Finding a target density among crystals of space group R-3m

We search 11 crystals of space group R-3m for one whose density equals 6.61 g/cm³ within 0.30 g/cm³. Each candidate in turn gets a calculation with PBE in SIESTA. For every candidate, we already know the mean atomic mass, listed here:

```
candidate   mean atomic mass (u)
HfTaC2                     95.87
MgSiAs2                    50.56
Hg6As3P                   145.93
ZrNbC2                     52.04
GeSnS2                     63.86
NaLiBi2F12                 42.24
ZnCu                       64.46
MgGeN2                     31.24
ScCuF4                     30.75
NbWC2                      75.19
Zn2AsBr                    71.40
```

To choose among the candidates, the search uses what earlier results show for crystals of space group R-3m, namely that a higher mean atomic mass mostly comes with a higher density. A first calculation for ScCuF4 yields 4.21 g/cm³. A higher mean atomic mass should raise the value, so we try GeSnS2 (63.86 u) and find 4.65 g/cm³. Too low, so we pick a crystal with a higher mean atomic mass, namely HfTaC2 at 95.87 u. It yields 13.39 g/cm³. A linear estimate gives a mean atomic mass of about 71.04 u. Zn2AsBr comes nearest among the remaining candidates, with 71.40 u, and its result is 5.73 g/cm³. From a straight line through the last two results, the target corresponds to a mean atomic mass of about 74.21 u. Of the crystals left, NbWC2 (75.19 u) fits best and returns 11.45 g/cm³. The results collected so far and the rule behind the search point to a mean atomic mass between 71.40 u and 75.19 u. The untried candidates do not reach into this window, so the search closes without a find. Of the crystals computed, Zn2AsBr comes closest, with 5.73 g/cm³.